Search for a target electron affinity among films that contain oxygen

Which of 12 films that contain oxygen has an electron affinity of 5.856 eV, within 0.200 eV? Candidates are calculated one at a time with HSE06@PBE in GPAW 26.7.0. The geometries were taken from earlier relaxations with PBEsol. For each candidate, the band gap is already known from earlier calculations and is shown in the table.

\begin{tabular}{lrrr}
\hline
candidate & crystal structure & film & band gap (eV) \\
\hline
MgZn3O4(010) & Cm & 6.5 Å & 3.56 \\
LiTaO3(11-20) & R3c & 10.3 Å & 5.31 \\
In2Ge2O7(110) & C2/m & 15.7 Å & 3.44 \\
SnO2(001) & P4\_2/mnm & 6.4 Å & 2.49 \\
GeO2(110) & rutile & 15.7 Å & 3.15 \\
Ta2ZnO6(001) & C2 & 5.8 Å & 5.50 \\
SiO2(100) & P2\_1 & 4.4 Å & 7.36 \\
MgCd2O3(11-20) & P3m1 & 3.4 Å & 3.13 \\
Li2CdSiO4(100) & C2/m & 9.6 Å & 3.38 \\
MgTa2O6(001) & P4\_2/mnm & 4.6 Å & 3.66 \\
ZrGeO4(010) & Cmmm & 16.7 Å & 2.89 \\
La2O3(11-20) & P-3m1 & 9.8 Å & 4.02 \\
\hline
\end{tabular}

For films that contain oxygen, earlier results indicate that the electron affinity is mostly smaller when the band gap is larger. This rule guided the next choice.

The first candidate is In2Ge2O7(110), with an electron affinity of 5.357 eV. Since the value is too low, the next candidate should have a smaller band gap. MgCd2O3(11-20) (3.13 eV) is chosen and gives 3.699 eV. The rule of thumb fails for MgCd2O3(11-20), whose result is further from the target. So the band gap is not the only relevant quantity. Since the value is too low, the next candidate should have a smaller band gap. SnO2(001) (2.49 eV) is chosen and gives 5.856 eV. Since the result agrees with 5.856 eV, this crystal is the one that was looked for.